The aim is to find, among 16 crystals that contain titanium, a crystal whose shear modulus equals 92.20 GPa to within 5.00 GPa. Candidates are evaluated successively by PET-OMAD-S calculations with UPET 0.3.1. Previously calculated values of the formation energy are available for all candidates and are reported in the table that follows.

\begin{tabular}{lrr}
\hline
candidate & structure & formation energy (eV/atom) \\
\hline
HfTiSi2Ge2 & F222 & -0.5483 \\
TiMoN2 & R-3m & -1.1324 \\
Ti2VCN2 & P-3m1 & -1.3869 \\
Ti3NbC4 & Pm-3m & -0.8867 \\
Ti3NbSi8 & Pmm2 & -0.6412 \\
ZrTiN2 & R-3m & -1.9226 \\
Ti2MoCN2 & Imm2 & -1.2101 \\
TiNbAl4CuRu & P-4m2 & -0.3056 \\
TiTaAl2Ru4 & R-3m & -0.7548 \\
Ti3Al3C5 & P6\_3/mmc & -0.5148 \\
Mg2ZrTiS6 & R3 & -1.4250 \\
Ti3TaSi2Ge2 & Pmmm & -0.4755 \\
Ti2Al5W & Pmm2 & -0.2723 \\
Ti4NbN5 & C2/m & -1.8100 \\
HfTi4CN4 & R3m & -1.7623 \\
ZrHfTiN3 & P3m1 & -1.9357 \\
\hline
\end{tabular}

The choice of the next candidate is informed by earlier results for crystals that contain titanium, in which the shear modulus tends to be lower where the formation energy is higher.

We begin with HfTi4CN4, for which the shear modulus comes out as 164.88 GPa. With the result too high, Ti3NbC4 is selected for its higher formation energy (-0.8867 eV/atom). Its calculated value is 163.68 GPa. The value lies above the target. The next candidate, Ti2Al5W, has a higher formation energy of -0.2723 eV/atom and gives 72.24 GPa. A straight line through the last two results places the target at a formation energy of about -0.4064 eV/atom. Among the remaining candidates, Ti3TaSi2Ge2 (-0.4755 eV/atom) comes closest and gives 45.25 GPa. For Ti3TaSi2Ge2, the value departed from the target against expectation, so the formation energy alone does not determine the outcome. The search proceeds nonetheless. With the result too low, TiTaAl2Ru4 is selected for its lower formation energy (-0.7548 eV/atom). Its calculated value is 113.88 GPa. The linear estimate based on the preceding two results gives a formation energy of roughly -0.6666 eV/atom. We therefore calculate Ti3NbSi8 (-0.6412 eV/atom), the closest remaining candidate, and obtain 95.70 GPa. This identifies the crystal sought, and no further candidates need to be examined.